### Searching crystals of space group Imm2 for a target shear modulus

Which of 11 crystals of space group Imm2 reaches a shear modulus of 149 GPa, within 5 GPa? We answer by computing candidates in turn with PET-OMAD-S in UPET 0.3.1. Earlier calculations give the volume per atom of each candidate, as listed below.

| candidate | volume per atom (Å³) |
|---|---|
| Al2InSb3 | 30.8 |
| Cd3TeSeS | 28.8 |
| NbW2Mo | 16.0 |
| Al5AsP4 | 20.9 |
| Ta3Nb5N8 | 10.4 |
| Mg4Cd4Te3SeS4 | 27.5 |
| TaNbC2 | 11.3 |
| Si4GeSn | 22.5 |
| Ta2NbV2C5 | 10.1 |
| Cu4Au3 | 13.9 |
| ZnCdHgS3 | 22.9 |

Previous results on crystals of space group Imm2 indicate that the shear modulus is mostly lower where the volume per atom is larger. The search relies on this trend.

The first candidate is NbW2Mo. Its shear modulus comes out as 92 GPa. The result is too low. We therefore pick a crystal with a smaller volume per atom: Ta2NbV2C5, at 10.1 Å³. It gives 150 GPa. It matches 149 GPa within the tolerance. The search ends after two runs.